The biaxial strain in the (001) plane is sought at which the band gap of PbTiO3 (P4mm) comes to 1.562 eV, to within 0.001 eV. Runs use PBE with PySCF 2.15.1. Before these calculations, all structures had been relaxed with PBEsol. The answer is limited to the computed settings, which are -2, -1, 0, +1 and +2 %.

The first run, at 0 %, gives 1.577 eV. The value is above the target. With one point the direction is unknown, so the next run is at +2 %, giving 1.560 eV. Runs at 0 % and +2 % bracket the target. A run at +1 % gives 1.562 eV. With this run the target of 1.562 eV is reached within the tolerance, after three runs in all.